HfSiTe (single layer): setting the mean nearest-neighbour distance by biaxial strain in its plane

Using GPAW 26.7.0 with PBEsol, we look for the biaxial strain in its plane at which the mean nearest-neighbour distance of HfSiTe (single layer) comes to 2.772 Å, to within 0.001 Å. At settings other than 0, +0.5, +1 and +2 %, no runs can be done.

A first calculation at 0 % returns 2.744 Å. So far the result is too low. Because stretching a crystal usually moves its atoms apart, the search turns to +0.5 %. The run there gives 2.751 Å. By a linear estimate, the target lies at about +2.00 %. Running at the nearest setting, +2 %, yields 2.772 Å. The target of 2.772 Å is met within the tolerance, and the search is complete after three runs.

Below, the runs appear in the sequence in which they were carried out.

\begin{tabular}{lr}
\hline
strain (\%) & mean nearest-neighbour distance (Å) \\
\hline
0 & 2.744 \\
0.5 & 2.751 \\
2 & 2.772 \\
\hline
\end{tabular}